Target: a band gap of 3.978 eV within 0.200 eV, among 12 crystals of space group C2. Each candidate is calculated in turn with PBEsol in CP2K. All calculations use structures relaxed earlier with r2SCAN. The table gives the mean atomic mass, already known, for every candidate.

```
candidate	mean atomic mass (u)
Y3Sc3Ta2O14	44.89
Zr6TiGeO16	38.49
NaLi3Nb4O12	30.37
Ti2TaAl2W3	110.27
La2TaNbO8	56.64
TiC3O8	17.66
Y2TaNbO8	48.30
Li4ZrCO6	18.92
Sc2TaNbO8	40.98
Y2ScIn3N6	54.27
Co4RuMo3	78.08
WSnO5	54.65
```

Among crystals of space group C2, those with a higher mean atomic mass have mostly had a smaller band gap in earlier results, and the choice of candidates follows this.

1. The search starts with Ti2TaAl2W3, whose band gap comes out as 0.000 eV.
2. Too low. Next is Y3Sc3Ta2O14, whose mean atomic mass is lower at 44.89 u, giving 3.517 eV.
3. A straight line through the last two points calls for a mean atomic mass of about 36.32 u. Zr6TiGeO16, whose mean atomic mass is 38.49 u, comes nearest and gives 3.560 eV.
4. Since the value is too low, the search moves to a lower mean atomic mass: NaLi3Nb4O12 (30.37 u), giving 3.978 eV.

The result is within the tolerance, and this crystal is the one sought.